We look for the biaxial strain in the (001) plane that gives NaZnF3 (Pnma) a band gap of 3.893 eV, to within 0.009 eV, using PBE in VASP 6.6.1. We take structures that were relaxed beforehand with r2SCAN, not with the method of these calculations. We can run the calculations only at -3, -1.5, 0, +1.5 and +3 %.

First run at −3 %: 3.937 eV.

The value from the first run, at an end of the range, is too high. The search therefore continues on the remaining side with −1.5 %, and the result is 3.914 eV.

Drawing a straight line through the last two points puts the target near −0.1 %. At 0 %, the nearest option, we obtain 3.869 eV.

No setting meets the target. The neighbouring settings −1.5 % and 0 % bracket 3.893 eV, yet both miss the tolerance. −1.5 % comes closest at 3.914 eV, and linear interpolation puts the target near −0.8 %.